The search covers 9 crystals that contain tin, with the goal of a formation energy of -1.370 eV/atom within 0.050 eV/atom. One candidate at a time is calculated with PBE, run in SIESTA 5.4.2.

Each candidate's mean atomic mass, which is already available, is given in the table below.

| candidate | structure | mean atomic mass (u) |
|---|---|---|
| MgSnAs2 | R3m | 73.2 |
| SnPb | R-3m | 163.0 |
| In3CuAu2PdSn | Pmm2 | 128.4 |
| SnSe2O6 | P2_1/c | 41.4 |
| MgSn2O3 | P3m1 | 51.6 |
| K4SnTe4 | P-43m | 87.3 |
| Ag5PdSn2 | Pmm2 | 110.4 |
| Pt2Sn2SeS7 | Cm | 77.6 |
| HfSnPb2O6 | I4/m | 80.8 |

The search is guided by a trend seen in earlier results for crystals that contain tin, where a higher mean atomic mass mostly comes with a higher formation energy. We begin with K4SnTe4, for which the calculation gives -0.819 eV/atom. To bring the value down toward the target, we move to a lower mean atomic mass with MgSn2O3, whose mean atomic mass is 51.6 u. Its result is -1.401 eV/atom. That value is close enough to the target of -1.370 eV/atom, so this crystal is the one sought.